### On the strain along [001] under uniaxial stress required for a specified volume per atom in CeCoSi (P4/nmm)

Calculations with CHGNet 0.3.0 in the chgnet package are used to find the strain along [001] under uniaxial stress at which the volume per atom of CeCoSi (P4/nmm) matches 18.068 Å³, with a tolerance of 0.010 Å³. Runs were possible at -0.75, 0, +0.75 and +1.5 % only, and the discussion below is confined to these settings.

As a starting point, the calculation at 0 % gives 18.106 Å³.

At −0.75 %, the calculation gives 18.041 Å³. This setting was selected because the preceding value was too high and because stretching a crystal usually gives it more volume. It follows that none of the available settings satisfies the criterion. The target of 18.068 Å³ lies between the values obtained at −0.75 % and 0 %, two neighbouring settings, but each deviates by more than the tolerance. The smaller deviation belongs to −0.75 %, at 18.041 Å³. By linear interpolation, the target would be reached at approximately −0.44 %.